Among 10 crystals that contain indium, a crystal with a formation energy of -0.5249 eV/atom, within 0.0200 eV/atom, was sought. The formation energy was calculated for one candidate at a time with r2SCAN+D3(BJ) in GPAW. For all candidates, the mean atomic mass is already known and is given in the following table.

| candidate | structure | mean atomic mass (u) |
|---|---|---|
| Ga2In4TeSe5 | Cm | 93.4 |
| InBi2SbTe6 | Cm | 142.0 |
| In2Bi2Sb2Te9 | C2/m | 136.0 |
| In4TeSe2S | P3m1 | 97.1 |
| Ga3InSe4 | Cm | 80.0 |
| GaIn3Se4 | Pm | 91.3 |
| GaIn3S4 | Pm | 67.8 |
| GaIn3Se3S | P3m1 | 85.4 |
| GaIn3Te4 | Pm | 115.6 |
| GaIn3Te2SeS | P3m1 | 97.6 |

For crystals that contain indium, earlier results indicate that the formation energy tends to be higher when the mean atomic mass is higher. This was used to select the next candidate.

The calculation for In2Bi2Sb2Te9, taken first, yields -0.2565 eV/atom. To lower the result, a candidate with a lower mean atomic mass was selected: GaIn3Te2SeS, with 97.6 u. It gives -0.5209 eV/atom. This crystal is the one sought, and the search ends after two runs.